### Setting the mean nearest-neighbour distance of TiCrP (P-62m) through control of pressure

For TiCrP (P-62m), the pressure is sought at which the mean nearest-neighbour distance comes to 2.3817 Å, with a tolerance of 0.0030 Å. Each run uses r2SCAN as implemented in GPAW 26.7.0. The available runs are restricted to the settings 0, 5, 10, 15 and 20 GPa.

A first calculation at 10 GPa gives 2.3649 Å.
The last value was too low. Because pressure usually brings the atoms closer together, the search continued at 0 GPa, where the value is 2.3980 Å.
The last two results, joined by a straight line, reach the target at roughly 4.9 GPa. At 5 GPa, the nearest available setting, the result is 2.3807 Å.
This meets the target within the tolerance, and the search is concluded.